## Locating the biaxial strain in the (0001) plane at which AlGa2AsP2 (P3m1) reached the desired mean nearest-neighbour distance

The search concerned AlGa2AsP2 (P3m1): at which biaxial strain in the (0001) plane would its mean nearest-neighbour distance be 2.350 Å, within 0.002 Å? It was carried out with PET-OMAD-S in UPET 0.3.1. Calculations could be performed at -3.6, -2.4, -1.2 and 0 %, and at these settings alone.

The search began at 0 %, where the value came out at 2.372 Å.

The current result was too high. As stretching a crystal usually moves its atoms apart, the setting was moved to -2.4 %, where the value came out at 2.351 Å. Since the value was within the tolerance, the search concluded, having required two runs in all.